Si3N4 (Fd-3m): finding the right biaxial strain in the (001) plane for a target volume per atom

What biaxial strain in the (001) plane puts the volume per atom of Si3N4 (Fd-3m) at 8.018 Å³? Within 0.020 Å³ is good enough. We try settings one by one with r2SCAN+D3(BJ) in VASP 6.6.1. We can't pick any setting we like. We can run at -1.5, -0.75, 0, +0.75 and +1.5 %, and only there.

We start at 0 %. That gives 8.179 Å³.

Right now we are too high. Here is the physics: stretching a crystal usually gives it more volume. That points to −1.5 %. The result is 8.020 Å³.

That is inside the tolerance. We end the search after two runs.